# Shear modulus among crystals that contain indium

The question addressed here is which of 11 crystals that contain indium has a shear modulus of 31.88 GPa, within 2.00 GPa. The shear modulus is calculated for one candidate at a time with MACE-MPA-0 in MACE 0.3.16. The table below lists the formation energy of every candidate, taken from earlier calculations.

```
candidate     structure  formation energy (eV/atom)
Al4GaIn2As6P         Cm                     −0.3961
YInSi2O7             C2                     −2.8948
InAuSe2            P3m1                     −0.2833
Al4GaIn3O12          R3                     −2.4226
In2Ag8AuSb         Amm2                     −0.0111
Al5InP4N2            Pm                     −0.6011
In3AuSn              Cm                     −0.0603
Al2GaInS6         P-3m1                     −0.6991
Sc2InPd           F-43m                     −0.4822
AlIn2N3           I-4m2                     −0.4006
AlGaIn2Sb4         P3m1                     −0.1309
```

In crystals that contain indium, a higher formation energy has usually been associated with a lower shear modulus. This observation, limited to crystals that contain indium, guides the order in which candidates are examined. The search begins with InAuSe2, for which the calculation gives 4.35 GPa. Because this value is below the target, the next calculation concerns Al2GaInS6, whose formation energy is lower, at −0.6991 eV/atom. It returns 31.86 GPa. The value lies within the tolerance of the target, and the crystal sought has been identified after two runs.